We next determine the strain along [0001] under uniaxial stress that gives Zr3TaAl2C2 (P3m1) a volume per atom of 16.635 Å³, within 0.010 Å³, through a series of PBE calculations in VASP 6.6.1. Runs are available at -1.5, -0.75, 0, +0.75 and +1.5 % and at no other settings.

At −1.5 %, the starting point, the result is 16.456 Å³. The value so far is too low. Since stretching a crystal usually gives it more volume, the next run moved to 0 %, which gave 16.572 Å³.

A straight line through the last two runs reaches the target at about +0.81 %. The nearest available setting is +0.75 %, which gives 16.632 Å³. This is within the tolerance of the target value, so the search ends here after three runs.

The runs are gathered below, in the same order in which they were performed.

| strain (%) | volume per atom (Å³) |
|---|---|
| −1.5 | 16.456 |
| 0 | 16.572 |
| 0.75 | 16.632 |